This section determines the biaxial strain in the (0001) plane required for YAlN2 (P3m1) to reach a volume per atom of 13.3 Å³ within 0.1 Å³. All runs were performed in CP2K at the LDA level. Runs can be carried out at -3, -1.5, 0, +1.5 and +3 % and at no other settings.

An initial calculation at -1.5 % resulted in 13.6 Å³.

It is known that stretching a crystal usually gives it more volume. Because the current value is too high, -3 % was chosen next, and it yielded 13.3 Å³. This lies within the tolerance, and the search was completed.